### Screening crystals that contain potassium by band gap

Which of 9 crystals that contain potassium has a band gap of 0.934 eV, within 0.100 eV? We calculate the band gap for one candidate at a time with AM05 in Quantum ESPRESSO. The geometries come from an earlier relaxation with PBEsol.

The candidates and their known mean atomic mass are as follows.

\begin{tabular}{lrr}
\hline
candidate & structure & mean atomic mass (u) \\
\hline
K4AgAuP2 & C2/m & 65.40 \\
K2AuP & Cmcm & 76.53 \\
KNaNb2Se6 & Pmm2 & 72.17 \\
K2TaNbO6 & R3m & 44.80 \\
KNaNb2O6 & Pmm2 & 34.39 \\
KLaRu2O6 & P4/mmm & 47.61 \\
K5ICl4 & R-3m & 46.42 \\
KRu2BiO6 & P4/mmm & 54.62 \\
KLaTiO4 & P4/nmm & 41.41 \\
\hline
\end{tabular}

Earlier results on crystals that contain potassium show mean atomic mass and band gap moving in opposite directions in most cases. So a higher mean atomic mass points to a smaller band gap.

Starting with KLaTiO4, we obtain 2.469 eV.

The value is too high. Next comes K4AgAuP2, whose mean atomic mass is higher, at 65.40 u. It gives 1.018 eV.

This crystal fits. No further candidate is needed.